Task: among 10 crystals that contain gallium, find one with a shear modulus of 24.53 GPa, within 0.80 GPa. Method: PET-OMAD-S. Program: UPET. One candidate per run. The mean nearest-neighbour distance of every candidate is known from earlier calculations:

| candidate | mean nearest-neighbour distance (Å) |
|---|---|
| LiGa2AgTe4 (I-4) | 2.655 |
| GaCdSbSe (R3m) | 2.554 |
| Al3GaSb4 (P-43m) | 2.657 |
| Y6AlGaN8 (C2/m) | 2.312 |
| Ga3InAs4 (P-43m) | 2.486 |
| Ga7As5P2 (R3m) | 2.406 |
| AlGaInAs3 (P1) | 2.482 |
| Ga5As2PN2 (R3m) | 2.151 |
| ScAlGaBP4 (Pm) | 2.184 |
| AlGa2In3P6 (P31m) | 2.408 |

Among crystals that contain gallium, a larger mean nearest-neighbour distance mostly goes with a lower shear modulus, according to earlier results. We use this to choose the next candidate.

Run 1 is for Ga7As5P2. It gives 38.47 GPa. The last result is too high, so the search moves to a larger mean nearest-neighbour distance. GaCdSbSe (2.554 Å) gives 20.86 GPa. A straight line through the last two results puts the target at a mean nearest-neighbour distance of about 2.523 Å. Of the candidates left, Ga3InAs4 comes nearest with 2.486 Å, and it gives 32.52 GPa. Search ended. Based on the results so far and the search rule, the wanted crystal should have a mean nearest-neighbour distance between 2.486 Å and 2.554 Å. No untried candidate lies in this range. The closest result was that of GaCdSbSe, with 20.86 GPa.